**Target band gap search in crystals that contain indium**

Among 9 crystals that contain indium, we look for a band gap of 1.450 eV, to within 0.080 eV, running revPBE in GPAW 26.7.0 for one candidate after another. Each candidate's volume per atom, known from earlier calculations, is shown in the table.

\begin{tabular}{lrr}
\hline
candidate & structure & volume per atom (Å³) \\
\hline
ScGaIn2O6 & R3 & 12.24 \\
InAlSb2 & R3m & 33.65 \\
Al2InP3 & P3m1 & 22.99 \\
Al2InAs3 & P3m1 & 25.89 \\
InSb & zinc blende & 37.03 \\
AlInO3 & R3c & 10.77 \\
InAlN2 & R3m & 13.45 \\
ScAl2InO6 & R3 & 10.53 \\
AlGa2InO6 & R3 & 10.67 \\
\hline
\end{tabular}

For crystals that contain indium, a larger volume per atom has mostly gone with a smaller band gap in earlier results. The choice is guided by that. A first calculation, for Al2InAs3, returns 0.634 eV. Too low. Turning to a smaller volume per atom, the next candidate is Al2InP3 (22.99 Å³), which gives 1.451 eV. This is the crystal that was looked for. It meets 1.450 eV, and the search needed two runs.